# Search for a target maximum atomic spin moment among films that contain nickel

Among 10 films that contain nickel, a crystal with a maximum atomic spin moment of 2.5 μB, within 0.1 μB, was sought by calculating the maximum atomic spin moment of one candidate after another with PBEsol in Quantum ESPRESSO. The candidates and their density of states near the Fermi level, as known from earlier calculations, are set out below.

| candidate | crystal structure | film | DOS within 0.2 eV of the Fermi level (states/eV per atom) |
|---|---|---|---|
| VNiP(110) | half-Heusler | 7.6 Å | 1.1 |
| Ni2Pt(110) | – | 8 Å, Pt at the surface | 1.7 |
| Ni2Cu(100) | I4/mmm | 6.2 Å | 1.5 |
| MnFe3NiPt(110) | P4mm | 3.6 Å | 1.1 |
| Fe4Ni(010) | Fmmm | 5.9 Å | 0.9 |
| Mn4Ni4N(111) | – | 8 Å, Ni at the surface | 1.4 |
| FeCo2NiB2(110) | Fmm2 | 5.4 Å | 0.8 |
| CoNiRu2(110) | Pmmm | 8.4 Å | 1.4 |
| Ni3Cu4(100) | C2/m | 4.1 Å | 1.2 |
| CoNiCu4(11-20) | R-3m | 5.7 Å | 1.2 |

In earlier results for films that contain nickel, the maximum atomic spin moment mostly falls as the density of states near the Fermi level rises, and this relation guided which candidate came next.

For CoNiCu4(11-20), the first crystal calculated, the maximum atomic spin moment is 1.8 μB. Since the value falls short of the target, the next candidate is VNiP(110), whose density of states near the Fermi level is lower at 1.1 states/eV per atom. Its result is 1.5 μB. The result for VNiP(110) moved away from the target, contrary to the rule of thumb, which shows that the density of states near the Fermi level is not the only factor. As the value is below the target, FeCo2NiB2(110) is chosen next for its lower density of states near the Fermi level of 0.8 states/eV per atom, and it gives 2.5 μB. Its result meets the target of 2.5 μB within the tolerance, which identifies it as the crystal sought.